For MgAl4CdO8 (F-43m), the question was which biaxial strain in the (001) plane would bring the volume per atom to 10.41 Å³, within 0.02 Å³. Runs with SevenNet-0 in SevenNet were made to settle it. Only -3, -1.5, 0, +1.5 and +3 % were open to calculation, so the answer had to be chosen from among these values.

A first run was made at 0 %. It gave 10.31 Å³.

At this stage the value was too low. It is known that stretching a crystal usually gives it more volume. The search therefore continued with +1.5 %, and the result was 10.41 Å³. This fell within the tolerance, so the search was complete after two runs.